Among 12 crystals that contain hafnium, which reaches a formation energy of -1.6923 eV/atom to within 0.0700 eV/atom? VASP 6.6.1 calculations with PBEsol, one candidate at a time, will tell. Earlier calculations give the following mean nearest-neighbour distances for the candidates.

```
candidate,structure,mean nearest-neighbour distance (Å)
Hf3TiC4,P4/mmm,2.224
KHf2InSe6,Amm2,2.690
HfFe2C,Heusler,2.410
ZrHf3Si4,Pmm2,2.721
HfTaNbN3,Imm2,2.181
HfTi4CrN6,P3m1,2.105
HfNbN2,Pmmn,2.210
HfTiN2O,I4mm,1.920
Zr3Hf2S10,I4/mmm,2.667
Hf2GePbO6,P4/mmm,2.200
HfMn2,P6_3/mmc,2.528
KScHf2Se6,Amm2,2.668
```

In earlier results for crystals that contain hafnium, mean nearest-neighbour distances and formation energies mostly rise together: a larger mean nearest-neighbour distance, a higher formation energy. The selection follows this trend.

We start with HfTiN2O and obtain -2.1797 eV/atom.

The value falls short of the target, so the next candidate has a larger mean nearest-neighbour distance. HfTi4CrN6, at 2.105 Å, gives -1.7067 eV/atom.

This crystal matches the target value -1.6923 eV/atom, so the search stops after two runs.